Finding a target effective electron mass among crystals that contain copper

Among 9 crystals that contain copper, one is sought with an effective electron mass of 0.35 mₑ, within 0.02 mₑ. Since each effective electron mass must be calculated with PBEsol in the unnamed plane-wave code, the candidates are taken one by one. Values of the band gap from earlier calculations are available for all candidates and are listed below.

| candidate | structure | band gap (eV) |
|---|---|---|
| Cu2BiSbS4 | Pmn2_1 | 0.543 |
| Al2InCu3O6 | C2/m | 1.327 |
| Sc2CuAgS4 | I-42m | 1.371 |
| TlCu7O4 | C2/m | 0.480 |
| LiTa2CuO6 | R-3 | 0.966 |
| AlGaCu2O4 | P2/m | 1.444 |
| Al5CuO8 | Pmna | 0.296 |
| LiAl10CuO16 | P2/m | 0.541 |
| GaCuC2O6 | R-3 | 0.664 |

Earlier results for crystals that contain copper show that those with a larger band gap mostly have a larger effective electron mass. This guides the choice of the next candidate.

1. The first candidate is LiTa2CuO6, and its effective electron mass comes out as 0.61 mₑ.
2. Since the value lies above the target, GaCuC2O6 follows, with its smaller band gap of 0.664 eV. It yields 0.83 mₑ.
3. The calculation for GaCuC2O6 does not follow the rule of thumb, since it moved away from the target. The band gap alone is therefore not decisive, and the search continues. Since the value lies above the target, Al5CuO8 follows, with its smaller band gap of 0.296 eV. It yields 0.36 mₑ.

This agrees with the target of 0.35 mₑ within the tolerance, which identifies the crystal sought after three runs.